Among 13 crystals that contain niobium, we look for one with a formation energy of −0.782 eV/atom, to within 0.090 eV/atom. Candidates are calculated one after another with PBEsol in the unnamed plane-wave code.

For each candidate, the volume per atom is already available from previous calculations:

| candidate | structure | volume per atom (Å³) |
|---|---|---|
| TaNb2WO8 | P-1 | 11.5 |
| HfTa2Nb2C5 | Imm2 | 11.2 |
| NbNiSi | half-Heusler | 14.7 |
| Ta3NbGa4O16 | I-42m | 12.2 |
| TaNb2Mo3 | P4/mmm | 16.3 |
| NbAlCO | P3m1 | 12.4 |
| Nb2CS | Imm2 | 13.2 |
| Sr2NbRuO6 | I4/m | 12.3 |
| Zr2Nb2CN3 | P4mm | 11.3 |
| TaNbGa2O8 | I-42d | 12.2 |
| ZrTa8Nb | P-1 | 18.0 |
| Nb3Co | Pm-3n | 15.8 |
| NbInS4 | I-4 | 26.3 |

Among crystals that contain niobium, a larger volume per atom has mostly gone with a higher formation energy in earlier results. The search uses this as a guide. For Nb3Co, the first candidate, the calculated formation energy is −0.066 eV/atom. The last result is too high, so the next candidate has a smaller volume per atom: NbAlCO, with 12.4 Å³. It gives −0.881 eV/atom. Fitting a straight line to the last two results gives a volume per atom of roughly 12.8 Å³. Of those left, Nb2CS (13.2 Å³) is nearest, and its value is −0.777 eV/atom. The tolerance is met, and the search ends with this crystal.